Using the unnamed code at the PBE level, I search for the strain along [100] under uniaxial stress that brings the transverse strain of Sc2V2SiGe (P4mm) to -0.56 %, with a tolerance of 0.10 %. I could only run calculations at -2, -1, +1 and +2 %, so the answer is restricted to these settings.

I begin at +2 %, where I find -1.14 %. At this point my result was too low. It is known that a crystal that is stretched in one direction usually shrinks across it, so the next setting I chose was -1 %, and it yielded 0.51 %. A linear estimate from the last two points gives about +0.9 %. I therefore run at +1 %, the nearest available setting, and get -0.57 %. This matches the target of -0.56 % within the tolerance, so I stopped the search after three runs.